Here's the question. At what strain along [001] under uniaxial stress does the band gap of CaF2 (fluorite) reach 7.346 eV, within 0.010 eV? We answer it with PBE calculations in FLEUR MaX-R8.1. We didn't relax the structures in this step. They'd been relaxed with PBEsol before. Runs are possible at 0, +1, +2 and +3 %. That's the full list.

We start at 0 %. That gives 7.407 eV. Too high at the extreme setting. So we can drop that end and look only the other way. +1 % is next. The result is 7.346 eV. That is close enough to 7.346 eV. The search is done after two runs.